### The biaxial strain in its plane needed for a chosen band gap in SiSnSe2S2 (single layer)

Target: a band gap of 0.910 eV for SiSnSe2S2 (single layer), with a tolerance of 0.006 eV. We vary the biaxial strain in its plane and calculate each case with HSE06@PBE in GPAW. Before these calculations, the structures had been relaxed with PBEsol. The available runs are at -1.2, 0, +1.2 and +2.4 % only.

Run one, at +2.4 %: 0.933 eV. The first run used an end of the available range and gave a value above the target. Only settings on one side remain, so +1.2 % is run next. It gives 0.907 eV. That is inside the tolerance. No further runs are needed. For exactly 0.910 eV, interpolation gives a setting of about +1.34 %.